Using PET-OMAD-S in UPET, we determine at which biaxial strain in the (100) plane the in-plane stress of HfTiO4 (Pmc2_1) comes to 1.1 GPa, within 0.2 GPa. The runs were limited to -1.5, -0.75, +0.75 and +1.5 %, and any answer has to be chosen from among these settings.

The search starts at -1.5 %, and the value there is -0.7 GPa. Because more stretching needs more tensile stress, a result that is too low tells us which side to search on. The next run uses -0.75 % and gives -0.5 GPa. Since the last step helped but fell short, we move further, to +1.5 %, where the value is 2.5 GPa. A straight line through the last two runs reaches the target at about +0.45 %. The nearest available setting is +0.75 %, which gives 1.0 GPa. That result is close enough to the target of 1.1 GPa, and no further runs are needed.